The task is to find the pressure at which Ga2AsP (P3m1) has a lattice parameter c of 6.4806 Å, to within 0.0050 Å. Each run uses CHGNet 0.3.0 in the chgnet package. Runs can only be done at 0, 1.5, 3 and 4.5 GPa. Nothing in between is available.

The search begins at 0 GPa, with a result of 6.5858 Å. So far the result is too high. It is known that pressure usually shortens the lattice parameters. This points to 3 GPa as the next setting, and it gives 6.5117 Å. The linear estimate from the last two runs puts the target near 4.3 GPa. We run at 4.5 GPa, the closest setting, and obtain 6.4775 Å. This lies within the tolerance, and the search ends.